The question was which pressure brings the isotopically pure lattice thermal conductivity at 300 K of GaP (zinc blende) to 125 W/(m K), give or take 1 W/(m K). I answered it with PET-OMat-S runs in UPET 0.3.1. We can only run it at 0, 0.5, 1 and 2 GPa.

The starting point was 0 GPa, which gave 106 W/(m K). Since the first setting sits at the edge of the range and fell short, only one direction is open. I ran 0.5 GPa next. The result is 112 W/(m K).

A straight line through the two latest results hits the target near 1.58 GPa. The nearest setting is 2 GPa, and there the result was 124 W/(m K). This lies within the tolerance of the target. The search took three runs.

The table below lists every run in order.

| pressure (GPa) | lattice thermal conductivity at 300 K, single isotopes (W/(m K)) |
|---|---|
| 0 | 106 |
| 0.5 | 112 |
| 2 | 124 |